Among 13 crystals of space group P3m1, we search for one with a maximum zone-centre phonon frequency without LO shift of 869.11 cm⁻¹, within 20.00 cm⁻¹. Candidates are calculated one at a time with PBE in VASP. The table lists the known mean atomic mass of every candidate.

\begin{tabular}{lr}
\hline
candidate & mean atomic mass (u) \\
\hline
ZnSnN2 & 53.0 \\
Si2SnC3 & 35.2 \\
LaScO3 & 46.4 \\
Nb2CO & 53.5 \\
HgSiPN & 68.4 \\
LaBiS3 & 88.8 \\
CaZnCdS3 & 52.3 \\
Ga3SbP2 & 65.5 \\
AlInSbAs & 84.6 \\
Zn2TeS & 72.6 \\
NiAuSnSb & 124.0 \\
Sr3SiSe & 74.0 \\
ScAlInN3 & 38.1 \\
\hline
\end{tabular}

The choice is guided by earlier results for crystals of space group P3m1: where the mean atomic mass is higher, the maximum zone-centre phonon frequency without LO shift is mostly lower.

First, Nb2CO is calculated: 655.04 cm⁻¹. The value is below the target. A candidate with a lower mean atomic mass, Si2SnC3 at 35.2 u, gives 865.94 cm⁻¹. This lies within tolerance, so this crystal is the one sought.